Determination of the share of Ga replaced by Si at which Ga4In2Se3S3 (Cm) attains a specified lattice parameter a

This entry determines, by calculations with PBE+D3(BJ) in VASP 6.6.1, the share of Ga replaced by Si that brings the lattice parameter a of Ga4In2Se3S3 (Cm) to 19.6169 Å within 0.0080 Å. Calculations are available at the following settings only: 0, 8.33, 12.5 and 25 %.

A first run at 12.5 % gives 19.5143 Å. With the value too low and only one run available, the direction is unknown, and a second run at 25 % returns 19.0166 Å. A straight line through the last two runs reaches the target at about 9.9 %. The nearest available setting, 8.33 %, gives 19.6002 Å. Since the last step helped but fell short, the setting is taken further, to 0 %, where the result is 19.6213 Å. That result lies within the tolerance, and the search is complete.